# A wanted formation energy sought among crystals of space group Cm that contain sulfur

Among 9 crystals of space group Cm that contain sulfur, one with a formation energy of -0.26 eV/atom, within 0.05 eV/atom, is sought. The formation energy is calculated for one candidate after another with vdW-DF-C09 in SIESTA. The table below gives the mean atomic mass, which is known beforehand for each candidate.

```
candidate,mean atomic mass (u)
Zn2SeS,60.4
Mg2SeS,39.9
YBi2SbS6,82.1
WMoTe2S2,99.9
Ti2TeSe2S,68.9
SbAsTe2S,96.8
TiSn2TeSeS4,68.9
Mg4Zn2Te3S3,58.9
InSbTe2S,104.8
```

Earlier results for crystals of space group Cm that contain sulfur show that a higher mean atomic mass mostly goes with a higher formation energy. This is used to guide the choice.

1. A formation energy of -0.97 eV/atom is obtained for the first candidate, Mg4Zn2Te3S3.
2. The value lies below the target. The next candidate, WMoTe2S2, has a higher mean atomic mass (99.9 u) and yields -0.55 eV/atom.
3. This is too low, so a crystal with a higher mean atomic mass is taken next: InSbTe2S, with 104.8 u. It gives -0.06 eV/atom.

No crystal was found. To reach -0.26 eV/atom, a mean atomic mass between 99.9 u and 104.8 u would be required according to the results and the search rule, and no untried candidate has one. The value for InSbTe2S, -0.06 eV/atom, came closest.